**Setting the mean nearest-neighbour distance of Al2AsP (R3m) by adjusting the strain along [0001] under uniaxial stress**

Using PET-MAD-S 1.6+D3(BJ) in UPET 0.3.1, I searched for the strain along [0001] under uniaxial stress at which Al2AsP (R3m) has a mean nearest-neighbour distance of 2.375 Å, within 0.002 Å. The available runs are at -1.5, 0, +1.5 and +3 %, and computing at any other setting was not possible.

Starting at +3 %, the result is 2.406 Å. So far the result is too high, and stretching a crystal usually moves its atoms apart. That points to +1.5 %, and running it gave 2.396 Å. Linearly, the last two runs point to about -1.6 %. I used -1.5 %, the nearest setting, and got 2.374 Å. That is within tolerance of the target, so the search stops here.